Matching a specified substitution energy among point defects in crystals that contain aluminium

The question is which of 10 point defects in crystals that contain aluminium has a substitution energy equal to −2.00 eV to within 0.10 eV. Candidates are calculated one after another with MACE-MPA-0+D3(BJ), using MACE 0.3.16.

Earlier calculations give the following values of change in volume per atom for the candidates.

```
candidate,crystal structure,defect,change in volume (%)
Mg2Al2Se5,P-3m1,"Sn-doped, cell of 36 atoms",1.2
AlGaBi2O6,R3,"Mg-doped, cell of 40 atoms",-2.3
Al3SbAs2,P3m1,"Si-doped, cell of 24 atoms",-1.7
Al2In2Sb3As,Pmm2,"Ti-doped, cell of 32 atoms",-1.0
AlGa3As2P2,Cm,"Cd-doped, cell of 32 atoms",1.5
AlGaIn2As4,R3m,"Si-doped, cell of 32 atoms",-0.6
Al2GaInN4,I-4,"Sn-doped, cell of 32 atoms",2.8
Al4AsP3,Amm2,"Pb-doped, cell of 32 atoms",2.0
YAl3N4,P3m1,"C-doped, cell of 32 atoms",0.7
AlGaInP3,P3m1,"Zn-doped, cell of 36 atoms",0.2
```

Selection rule, valid for point defects in crystals that contain aluminium: a larger change in volume per atom mostly indicates a higher substitution energy, according to earlier results.

The first candidate is Zn-doped AlGaInP3. Its substitution energy is 0.53 eV.

Since the value exceeds the target, the search moves to a smaller change in volume per atom. Mg-doped AlGaBi2O6, at −2.3 %, gives −2.01 eV.

The result agrees with the target of −2.00 eV within the tolerance. This crystal is therefore the one sought, found after two runs.